### Selecting from crystals of three elements by effective hole mass

This entry records a search among 11 crystals of three elements for one with an effective hole mass of 1.203 mₑ, within 0.060 mₑ. Candidates are calculated one after another with r2SCAN+D3(BJ), using GPAW. Structural relaxation was carried out separately, with PBE+D3(BJ), before these values were calculated. Previously calculated values of the band gap are as follows for each candidate.

```json
[
  {"candidate": "CuAgCl2", "structure": "P-4m2", "band gap (eV)": 0.887},
  {"candidate": "GaIn3Se4", "structure": "Pm", "band gap (eV)": 0.704},
  {"candidate": "SiAsCl", "structure": "Ima2", "band gap (eV)": 1.272},
  {"candidate": "Ga2TeSe", "structure": "P-6m2", "band gap (eV)": 0.561},
  {"candidate": "AuSbO2", "structure": "P4mm", "band gap (eV)": 0.462},
  {"candidate": "Mg2ZnCl6", "structure": "C2/m", "band gap (eV)": 5.361},
  {"candidate": "CdHgI4", "structure": "P-4m2", "band gap (eV)": 1.900},
  {"candidate": "Al2SeS", "structure": "P-6m2", "band gap (eV)": 1.605},
  {"candidate": "SnPbBr6", "structure": "R3", "band gap (eV)": 1.864},
  {"candidate": "Al2PN", "structure": "P-6m2", "band gap (eV)": 0.758},
  {"candidate": "HgPbTe2", "structure": "R3m", "band gap (eV)": 0.420}
]
```

For crystals of three elements, previous results suggest that the effective hole mass is mostly larger when the band gap is larger, and the candidates are chosen with this in mind.

1. First, SiAsCl is calculated: 1.530 mₑ.
2. The result exceeds the target, so a crystal with a smaller band gap is needed. Al2PN, with 0.758 eV, gives 1.201 mₑ.

This is the crystal that matches 1.203 mₑ, so the search finishes here.